The question here is at which biaxial strain in the (001) plane the minimum direct gap of NaCl (rock salt) comes within 0.010 eV of 5.238 eV. I answered it with optB88-vdW calculations in VASP. Only the settings -1.5, -0.75, 0, +0.75 and +1.5 % are open to calculation here.

At 0 %, the first run gives 5.187 eV. Too low, but from one run alone I could not tell which way to move. A second run at -1.5 % gives 5.281 eV. Taking the last two runs and joining them by a straight line gives about -0.81 % for the target. Running -0.75 %, the closest available, gives 5.233 eV. That is close enough to 5.238 eV. The search ends at -0.75 %, with 5.233 eV.

The table below records every run, in the order in which I performed them.

\begin{tabular}{lr}
\hline
strain (\%) & minimum direct gap (eV) \\
\hline
0 & 5.187 \\
-1.5 & 5.281 \\
-0.75 & 5.233 \\
\hline
\end{tabular}